**Finding the strain along [1-100] under uniaxial stress at which Si4SnC5 (R3m) reaches a target minimum direct gap**

To locate the strain along [1-100] under uniaxial stress at which Si4SnC5 (R3m) attains a minimum direct gap of 2.84 eV within 0.01 eV, we performed GFN1-xTB calculations in tblite at several settings. Before these calculations, the crystal structures had been relaxed with PBEsol. Runs are available at -2.4, -1.6, -0.8 and 0 % and at no other setting.

We begin at 0 %, where the calculation yields 2.92 eV.

With the first run placed at the outermost setting and its result above the target, every remaining candidate lies on one side. The next step is -0.8 %, and it gives 2.90 eV.

Since the previous step was in the right direction but too short, we proceed to -2.4 %, where the result is 2.83 eV.

The result therefore agrees with the target of 2.84 eV within the tolerance, and no further runs are needed.